The question for this entry: which of 10 crystals of space group P6_3/mmc has an elastic constant C11 of 64 GPa, within 7 GPa? We calculate the elastic constant C11 with optB88-vdW in CP2K 2026.2, one candidate at a time.

For each candidate, the mean nearest-neighbour distance is known from earlier calculations and is given in the following table.

```
candidate  mean nearest-neighbour distance (Å)
Si                                        2.36
WTe2                                      2.77
LiTaSe2                                   2.65
GaP                                       2.27
BP                                        1.85
InSe                                      2.70
Sn                                        2.89
LiTaTe2                                   2.85
ReTe2                                     2.74
WS2                                       2.42
```

Earlier results for crystals of space group P6_3/mmc show that those with a larger mean nearest-neighbour distance mostly have a lower elastic constant C11. We use this to guide the choice among the candidates.

1. The first candidate is WTe2. Its elastic constant C11 comes out as 124 GPa.
2. Too high. The next candidate is Sn, with a larger mean nearest-neighbour distance of 2.89 Å, and it gives 62 GPa.

That is within the tolerance, so this is the crystal we were looking for.